The ionisation energy of 10 films with (11-20) faces is calculated one candidate at a time, with HSE06@PBE in GPAW, until one reaches 6.05 eV within 0.10 eV. The structures used here were relaxed with r2SCAN in advance. The band gap of each candidate, known from earlier calculations, is listed below.

| candidate | crystal structure | film | band gap (eV) |
|---|---|---|---|
| NaTaN2(11-20) | R-3m | 4.7 Å | 1.727 |
| Si4GeSn(11-20) | P3m1 | 6.1 Å, H-capped | 2.081 |
| AlSb(11-20) | wurtzite | 6.5 Å | 1.184 |
| GaAlAs2(11-20) | P3m1 | 16.0 Å | 1.774 |
| Zn2BeS3(11-20) | P3m1 | 3.7 Å | 4.570 |
| ZnCdTeSe(11-20) | R3m | 8.6 Å | 2.244 |
| InAlN2(11-20) | P3m1 | 6.6 Å | 1.912 |
| RbAsF6(11-20) | R-3 | 7.6 Å | 8.231 |
| Na2PtC2(11-20) | P-3m1 | 4.5 Å | 1.548 |
| MgBeHgS3(11-20) | P3m1 | 7.7 Å | 2.899 |

For films with (11-20) faces, earlier results link a larger band gap to a higher ionisation energy in most cases. The choice follows this rule.

Starting with Na2PtC2(11-20) gives an ionisation energy of 3.52 eV. The value falls short of the target, so the next candidate has a larger band gap. Zn2BeS3(11-20), at 4.570 eV, gives 7.20 eV. The last two results, joined by a straight line, suggest a band gap of about 3.626 eV. The nearest candidate still available is MgBeHgS3(11-20) at 2.899 eV. It gives 6.45 eV. Drawing a straight line through the two most recent results points to a band gap of roughly 2.008 eV. Among the candidates left, Si4GeSn(11-20) lies closest, at 2.081 eV, and its calculation returned 5.16 eV. Following a linear estimate, the target should lie at a band gap of about 2.645 eV. No remaining crystal is closer to this than ZnCdTeSe(11-20), at 2.244 eV. Its result is 5.99 eV. That is close enough to the target, and this crystal is the one looked for.